### Which of the films with (100) faces has the wanted electron affinity?

The aim here is to find, among 8 films with (100) faces, one with an electron affinity of 2.6 eV to within 0.1 eV. Each candidate is calculated in turn using rev-vdW-DF2 in VASP 6.6.1. Before these calculations, all structures were relaxed with PBE. Each candidate's band gap has been calculated before, and the values are gathered here.

```
candidate	crystal structure	film	band gap (eV)
NbCuO3(100)	C2/m	10.2 Å	1.389
ZrHfO4(100)	Pmmn	7.2 Å	3.540
BaBrCl(100)	P4/nmm	9.9 Å	4.463
HfO2(100)	P4_2/nmc	3.6 Å	3.787
In2SbAs(100)	Pmn2_1	4.5 Å	1.136
SnSiO4(100)	Pmn2_1	9.0 Å	0.277
TiO2(100)	C2/m	5.9 Å	3.229
TiSnO4(100)	Cmmm	10.0 Å	0.926
```

Among films with (100) faces, earlier results indicate that the band gap and the electron affinity tend to move in opposite directions. This is used to guide the choice.

First up is NbCuO3(100), which gives 4.4 eV.

With the result above the target, we try TiO2(100), whose band gap of 3.229 eV is larger. Its result is 4.9 eV.

Here the trend fails: TiO2(100) lands further from the target, so factors other than the band gap must play a part. The search goes on. Since the result is above the target, the next candidate should have a larger band gap. We pick HfO2(100) (3.787 eV), which gives 2.6 eV.

So this crystal is the one sought, found in three runs.